# Searching crystals that contain strontium for a target formation energy

Target: a formation energy of -3.1353 eV/atom ± 0.0700 eV/atom, among 10 crystals that contain strontium. Each formation energy is calculated individually with PBEsol in Quantum ESPRESSO 7.5. The table lists the volume per atom of each candidate, taken from earlier calculations.

```
candidate	volume per atom (Å³)
Sr2TiNbO6 (Fm-3m)	12.39
BaSrIrO4 (I4mm)	14.34
BaSrBrN (R3m)	25.95
SrMgTi2O6 (I4mm)	12.41
SrHfSb2S2 (P4mm)	23.55
SrPbO3 (cubic perovskite)	15.08
Sr2SnO4 (I4/mmm)	14.77
SrHf3O6 (R32)	12.73
KSrSiO3F (P-6m2)	17.94
SrNbO3 (Imma)	12.90
```

The choice of candidate follows a trend seen in earlier results for crystals that contain strontium: a larger volume per atom mostly comes with a higher formation energy. The first candidate is SrMgTi2O6, with a formation energy of -3.0363 eV/atom. Too high. The next candidate, Sr2TiNbO6, has a smaller volume per atom of 12.39 Å³ and gives -3.1260 eV/atom. The search therefore ends here, with this crystal as the one sought.